## Selecting from films with (010) faces a crystal of given electron affinity

The task is to find one of 11 films with (010) faces whose electron affinity is 3.514 eV, within 0.070 eV. The electron affinity is obtained from calculations with PBE+D4 in CP2K, made for a single candidate at a time. Before these calculations were made, the structures had been relaxed with a different method, PBEsol. Earlier calculations provide the band gap for every candidate, as collected below.

| candidate | crystal structure | film | band gap (eV) |
|---|---|---|---|
| Al2InAs2P(010) | Cm | 4.1 Å | 1.928 |
| BaGa2As2(010) | P2_1/c | 19.7 Å | 0.866 |
| Si2N2O(010) | Cmc2_1 | 11.0 Å | 3.132 |
| Al2In3As4N(010) | R3m | 4.0 Å | 1.685 |
| LaSi(010) | Pnma | 4.0 Å | 0.174 |
| AlGa3Sb4(010) | Cm | 8.7 Å | 0.615 |
| Au2S3(010) | Fdd2 | 3.5 Å | 1.575 |
| CsCNO(010) | Pnma | 9.6 Å | 4.440 |
| Cs2BrClO6(010) | Cm | 12.8 Å | 4.101 |
| KLaC2O6(010) | Cm | 7.8 Å | 4.337 |
| Na2CuF4(010) | P2_1/c | 4.6 Å | 2.975 |

Earlier results for films with (010) faces show that those with a larger band gap mostly have a smaller electron affinity. This guides the choice among the candidates.

1. Taking AlGa3Sb4(010) as the first candidate, we obtain an electron affinity of 3.952 eV.
2. Being too high, this points towards a larger band gap. The candidate Au2S3(010), with a band gap of 1.575 eV, gives 3.758 eV.
3. Taking the last two results as lying on a straight line, one expects the target near a band gap of 2.782 eV. We therefore calculate Na2CuF4(010), whose band gap of 2.975 eV is the closest left, and obtain 2.927 eV.
4. The last two results, read as a straight line, place the target at a band gap of about 1.986 eV. This points to Al2InAs2P(010), the nearest of the remaining candidates at 1.928 eV, which gives 3.575 eV.

The value lies within the tolerance, so this is the crystal the search was meant to find.